We want the strain along [0001] under uniaxial stress at which the volume per atom of CoPtO2 (R-3m) reaches 10.23 Å³, within 0.01 Å³, and we find it with r2SCAN calculations in the unnamed plane-wave code. The settings we can actually compute are 0, +0.75, +1.5 and +2.25 %, and that is the full list.

We begin with +2.25 %, which gives 10.34 Å³.

Right now we are too high. Here the physics helps: stretching a crystal usually gives it more volume. That points us to +1.5 %, which gives 10.30 Å³.

If we draw a straight line through the last two points, it reaches the target near +0.19 %. We run the closest available setting, 0 %, and get 10.23 Å³.

We now hit 10.23 Å³ within the tolerance, which finishes the search after three runs.

Here are all the runs we just went through, in the order we made them.

\begin{tabular}{lr}
\hline
strain (\%) & volume per atom (Å³) \\
\hline
2.25 & 10.34 \\
1.5 & 10.30 \\
0 & 10.23 \\
\hline
\end{tabular}